The search covers 10 crystals that contain oxygen, looking for an effective electron mass of 1.855 mₑ within 0.060 mₑ, and each candidate is calculated individually with optB86b-vdW in VASP 6.6.1. These calculations start from structures that had already been relaxed with PBE. The table below lists the band gap for each candidate, taken from earlier calculations.

```
candidate             band gap (eV)
AlBiO3 (R32)                   1.30
PbBiSbO6 (P312)                0.88
Ta2O5 (C2/m)                   3.16
HfZn2GeO6 (R3)                 2.83
HfSiO4 (Pmc2_1)                4.57
ZrHf2Si4SnO16 (Immm)           2.16
ScTaSi2O8 (I-4m2)              3.57
HfZn2PbO6 (R3)                 1.45
Sc2SiGeO7 (Cm)                 4.36
TaSbO4 (Cmmm)                  0.97
```

Among crystals that contain oxygen, earlier results indicate that a larger band gap usually goes with a larger effective electron mass. That trend is used to guide the search. First up is TaSbO4, with a result of 0.464 mₑ. The value falls short, so the next choice is ScTaSi2O8, whose band gap of 3.57 eV is larger. Its result is 1.820 mₑ. That matches the target of 1.855 mₑ, and the search ends after two runs.